## Finding the biaxial strain in the (0001) plane that gives WMo2 (CdI2 type) a target minimum optical phonon frequency

Target: a minimum optical phonon frequency of 155.3 cm⁻¹ for WMo2 (CdI2 type), within 1.0 cm⁻¹. The biaxial strain in the (0001) plane is varied in PBEsol runs with VASP 6.6.1. The only available settings are 0, +1.2, +2.4 and +3.6 %.

The search starts at 0 %, which gives 178.1 cm⁻¹. Because the first run already sits at the end of the available range and its result is too high, the search continues on the one remaining side with +1.2 %, which yields 170.8 cm⁻¹. A straight line through the last two runs reaches the target at about +3.7 %. The nearest available setting, +3.6 %, gives 155.2 cm⁻¹. That is close enough to the target of 155.3 cm⁻¹, and the search stops after three runs.